This entry tracks the search for the biaxial strain in the (100) plane that brings the electronic permittivity of MgZnO2 (P4/mmm) to 4.225, within 0.004, using PBE calculations in VASP. The available runs cover -2.25, -1.5, -0.75 and 0 %, and nothing in between or beyond.

A first calculation at 0 % comes out at 4.307. An extreme setting was tried first. The value there is too high. Only one direction is left open. Setting -1.5 % is run next. It yields 4.250. Going by a straight line through the last two runs, the target should be at about -2.16 %. Running at the nearest setting, -2.25 %, gives 4.226. That is within the tolerance, so the search stops here.